# Setting the share of Fe replaced by Mn to reach a wanted density for TiNbFe4 (P6_3mc)

Here is a search problem. For TiNbFe4 (P6_3mc), at which share of Fe replaced by Mn does the density come to 8.54 g/cm³ within 0.02 g/cm³? The runs use LDA in VASP 6.6.1. Only the settings 0, 12.5, 50, 75 and 100 % are open to us, so we work with these.

Run one is at 50 % and yields 8.41 g/cm³.

The value is below the target, but a single run does not show the direction. A second run at 75 % gives 8.32 g/cm³.

Using a linear estimate through the last two points gives about 14 %. The nearest setting is 12.5 %, and there the value is 8.54 g/cm³.

The result falls within the tolerance, so the search is finished after three runs.